Among 9 films that contain aluminium, we seek one with a minimum direct gap of 2.6 eV (within 0.1 eV). Candidates are calculated singly, with PBE in Quantum ESPRESSO, until one meets this.

The following table shows the mean nearest-neighbour distance of the candidates, as found in earlier calculations.

```
candidate,crystal structure,film,mean nearest-neighbour distance (Å)
AlInO3(100),C2/m,6.4 Å,1.868
Al2InN3(11-20),P3m1,8.1 Å,1.901
Sc2AlInN4(010),C2/m,7.9 Å,2.056
LiAlO2(001),P4_12_12,6.3 Å,1.747
Sc5AlN6(100),C2/m,13.4 Å,2.161
AlN(0001),P6_3/mmc,10.5 Å,1.915
Al2InP3(010),–,"12 Å, P at the surface",2.392
ScAlN2(11-20),P3m1,5.0 Å,1.901
InAlN2(11-20),R3m,8.3 Å,1.930
```

Within films that contain aluminium, earlier calculations suggest that a larger mean nearest-neighbour distance usually comes with a smaller minimum direct gap. That tendency guides which candidate is tried next.

For the first candidate, Sc2AlInN4(010), the minimum direct gap comes out at 0.7 eV. That is too low, so the next candidate is a crystal with a smaller mean nearest-neighbour distance: LiAlO2(001), whose mean nearest-neighbour distance is 1.747 Å. It gives 3.8 eV. From the last two results, a straight line suggests a mean nearest-neighbour distance of about 1.867 Å. The remaining candidate closest to this is AlInO3(100) (1.868 Å), giving 2.6 eV. The result fits the target, so this is the crystal in question. In all, three runs were made.